Question: at which biaxial strain in the (001) plane does the minimum direct gap of Ga2O3 (C2/m) reach 3.174 eV, within 0.030 eV? Answered with r2SCAN+D3(BJ)-ATM calculations in the unnamed plane-wave code. The calculations used structures previously relaxed with r2SCAN. Only the settings -2, -1, 0, +1 and +2 % are open for runs.

Initial setting +2 % gives 2.724 eV. The first run used a setting at one end of the available range, and its value came out too low. Only settings on one side remain, so the next run uses +1 %. It gives 2.896 eV.

On a straight line through the last two runs, the target falls at about -0.6 %. The run at -1 %, closest to that, gives 3.189 eV. This is within the tolerance, so the search ends.